Finding a wanted volume per atom among crystals that contain selenium

The task is to identify, from 13 crystals that contain selenium, a crystal whose volume per atom equals 29.719 Å³ within 0.300 Å³. I proceed candidate by candidate, calculating the volume per atom with PBE in the unnamed plane-wave code.

I list here the mean atomic mass of the candidates, a quantity already available for all of them.

| candidate | mean atomic mass (u) |
|---|---|
| Zn4SeS3 (P-43m) | 54.58 |
| WSe (zinc blende) | 131.41 |
| Mg5CdSe6 (P-3m1) | 58.98 |
| Ge2Se3 (R-3m) | 76.43 |
| GaSe3 (Im-3m) | 76.66 |
| Sc2GeSe (P4mm) | 60.38 |
| InSe2 (rutile) | 90.92 |
| GeSn2Se3 (Immm) | 91.16 |
| Cd5Se3S2 (R3m) | 86.31 |
| In3Se (P4/mmm) | 105.86 |
| AlSe (P6/mmm) | 52.98 |
| Hf2Pd2Se2Br2O3 (Immm) | 85.05 |
| MgGeSe3 (R-3c) | 66.77 |

For crystals that contain selenium, previous results indicate that the volume per atom is mostly larger when the mean atomic mass is higher. This tells me which candidate to take next.

For Ge2Se3, the first candidate, I obtain 24.009 Å³.

This is too low, so I turned to a crystal with a higher mean atomic mass: GeSn2Se3, whose mean atomic mass is 91.16 u. It gives 26.106 Å³.

Since the value falls short of the target, the next candidate should have a higher mean atomic mass. I chose In3Se (105.86 u) and obtained 46.757 Å³.

The search therefore ends without a match. Taken together with the rule I followed in choosing candidates, the results so far place the wanted crystal at a mean atomic mass between 91.16 u and 105.86 u, yet none of the candidates I have not tried falls in that interval. The nearest result came from GeSn2Se3, at 26.106 Å³.